Target: minimum direct gap of In2SeS (single layer) at 2.512 eV ± 0.030 eV. Variable: biaxial strain in its plane. Method LAK, program VASP. Structures relaxed beforehand with PBE. Runs are available only at -2, -1, 0, +1 and +2 %.

First run at 0 % gives 2.327 eV.

To see which way to go from a value that is too low, run at -1 %. It gives 2.515 eV. -1 % gives 2.515 eV, which meets the target of 2.512 eV. Two runs in total.